**Finding the pressure that gives Mg2SiO4 (Pnma) a chosen band gap**

Using CP2K with PBE, runs at several values of the pressure are made until the band gap of Mg2SiO4 (Pnma) is within 0.01 eV of 5.00 eV. Each crystal structure had first been relaxed with PBEsol, and these calculations build on that. Runs are available only at the following settings: 0, 1.5, 3, 4.5 and 6 GPa.

The search starts at 0 GPa, which gives 4.78 eV. Since the first value, taken at one end of the available settings, was too low, the remaining candidates all lie on a single side. Next comes 3 GPa, and it gives 4.93 eV. Drawing a straight line through the last two results puts the target near 4.4 GPa. The closest setting on offer is 4.5 GPa, and it gives 5.00 eV. That falls within the tolerance, which completes the search in three runs.